Task: find which of 10 crystals that contain tungsten has an effective hole mass of 0.837 mₑ, within 0.010 mₑ. Effective hole mass is calculated one candidate at a time with LDA in GPAW. Geometries come from an earlier relaxation with r2SCAN+D3(BJ).

Earlier calculations give the band gap for each candidate:

```
candidate     structure  band gap (eV)
W3MoTe3SeS4          Pm            0.6
W3MoTe2Se2S4         Pm            0.6
W3MoTeSe3S4          Pm            0.6
WMoTeS3              Pm            0.8
WSeS              P-3m1            0.8
W3Se5S               Cm            0.9
W3MoTe4S4            Pm            0.4
WTeSe            P6_3mc            0.8
W2Mo2TeSe7           Pm            0.8
W2Se3S             C2/m            0.9
```

Earlier results for crystals that contain tungsten mostly pair a larger band gap with a smaller effective hole mass. The next candidate is chosen on that basis.

Candidate one, W3MoTe4S4, yields 1.199 mₑ. The value is too high. WMoTeS3, whose band gap is larger at 0.8 eV, gives 0.944 mₑ. The result is above target. Next is W3Se5S, with a larger band gap of 0.9 eV, giving 0.831 mₑ. This is close enough to 0.837 mₑ. The crystal sought has been found after three runs.